**Finding the share of Ga replaced by In that gives Ga5As3P2 (Imm2) the wanted lattice parameter c**

For Ga5As3P2 (Imm2), the task is to tune the share of Ga replaced by In until the lattice parameter c is 5.937 Å to within 0.020 Å. The calculations were done with PBE+D3(BJ) in CP2K. The calculations can only be done at 0, 40, 60, 80 and 100 %. Any answer has to come from that set.

Starting at 0 %, the result is 5.594 Å. Since the first run used an extreme setting and its value was too low, the search can only move one way from there. The next run, with 40 %, gave 5.792 Å.

A straight-line fit to the last two runs points to about 69 %. The nearest setting is 60 %, with a result of 5.886 Å. From the last two runs, a linear estimate gives about 71 %. The next run is at 80 %, the closest setting available, and it gives 5.950 Å. That sits within the tolerance of the target, so no further runs are needed. Total: four runs.

Below is the full list of runs, in the same order as they were carried out.

```
share replaced (%),c (Å)
0,5.594
40,5.792
60,5.886
80,5.950
```